We determine the biaxial strain in its plane at which BiSbTeSe2 (single layer) has an ionisation energy of 5.78 eV. The tolerance is 0.01 eV. Calculations use LDA as implemented in CP2K. Calculations are available only at 0, +0.75, +1.5 and +2.25 %.

The initial setting is 0 %. It yields 5.67 eV. A value that is too low results from the first, extreme setting. Only the settings on one side stay in play. +0.75 % follows and gives 5.72 eV. The last two runs define a straight line. This line meets the target at about +1.65 %. We use +1.5 %, the nearest available setting, and obtain 5.77 eV. The search is complete after three runs, as this result lies within the tolerance.

All runs are listed below in the order in which they were made.

| strain (%) | ionisation energy (eV) |
|---|---|
| 0 | 5.67 |
| 0.75 | 5.72 |
| 1.5 | 5.77 |